**Crystals that contain barium screened by band gap**

The search covers 10 crystals that contain barium. Goal: a band gap of 1.526 eV, within 0.200 eV. Each candidate is run separately with HSE06@PBE in GPAW 26.7.0. Geometries were taken from r2SCAN relaxations done before these calculations.

Known in advance, the mean atomic mass of each candidate is listed below:

<table>
<tr><th>candidate</th><th>structure</th><th>mean atomic mass (u)</th></tr>
<tr><td>BaMoS4</td><td>I4_1/a</td><td>60.3</td></tr>
<tr><td>Ba2HI2F</td><td>P2_1/m</td><td>91.4</td></tr>
<tr><td>Ba3SrTa2O9</td><td>P-3m1</td><td>67.0</td></tr>
<tr><td>BaCaSO</td><td>Cmcm</td><td>56.4</td></tr>
<tr><td>BaMoSe4</td><td>I4_1/a</td><td>91.5</td></tr>
<tr><td>BaMoO4</td><td>I4_1/a</td><td>49.5</td></tr>
<tr><td>Ba3SrHf2O8</td><td>Amm2</td><td>70.3</td></tr>
<tr><td>BaTaNO2</td><td>P4/mmm</td><td>72.9</td></tr>
<tr><td>BaMgC2O6</td><td>R-3m</td><td>28.2</td></tr>
<tr><td>BaSrO4</td><td>P4/mmm</td><td>48.2</td></tr>
</table>

In earlier results on crystals that contain barium, mean atomic masses and band gaps mostly move in opposite directions: a higher mean atomic mass, a smaller band gap. That guides the choice.

The first candidate is Ba3SrHf2O8. Its band gap comes out as 5.249 eV. The last result is above the target, so the search moves to a higher mean atomic mass. BaMoSe4, with 91.5 u, gives 1.398 eV. The search ends here, after two runs. This crystal is the one sought.